Which of 12 crystals that contain gallium has a transverse speed of sound of 1.9 km/s, within 0.1 km/s? The transverse speed of sound is calculated with PET-OMat-S+D3(BJ) in UPET 0.3.1, one candidate at a time. Values of the mean nearest-neighbour distance, taken from earlier calculations, are listed for all candidates.

| candidate | structure | mean nearest-neighbour distance (Å) |
|---|---|---|
| AlGa2In3Sb6 | P3m1 | 2.72 |
| AlGa4P5 | R3m | 2.36 |
| Al2GaIn2N5 | Cm | 1.95 |
| Ga2InAs3 | P3m1 | 2.49 |
| AlGaIn2S6 | R3 | 2.42 |
| AlGa2InS6 | R3 | 2.40 |
| Ga3In2N5 | R3m | 1.99 |
| Ga2In2Sb3As | Cm | 2.61 |
| AlGa2SbP2 | Cm | 2.40 |
| Ga2InN3 | P3m1 | 1.98 |
| Sc5GaInN7 | Cm | 2.21 |
| Ga2InP3 | P3m1 | 2.38 |

The choice is guided by earlier results for crystals that contain gallium: a larger mean nearest-neighbour distance usually comes with a lower transverse speed of sound.

First candidate: AlGa2SbP2. Its transverse speed of sound comes out as 3.1 km/s. Too high. Next is a crystal with a larger mean nearest-neighbour distance: AlGa2In3Sb6, at 2.72 Å. It gives 1.9 km/s. This meets the target within the tolerance, so the search ends here with this crystal.